For SiGeO4 (Cmmm), at which strain along [100] under uniaxial stress does the density come to 5.250 g/cm³ within 0.006 g/cm³? This is settled by r2SCAN calculations in VASP 6.6.1. Worth bearing in mind that runs are limited to 0, +1, +2 and +3 %.

First run at 0 %: 5.332 g/cm³. Current result too high. Physically, stretching a crystal usually lowers its density. That points towards +2 %, which returns 5.252 g/cm³. That is near enough to 5.250 g/cm³. Search finished after two runs.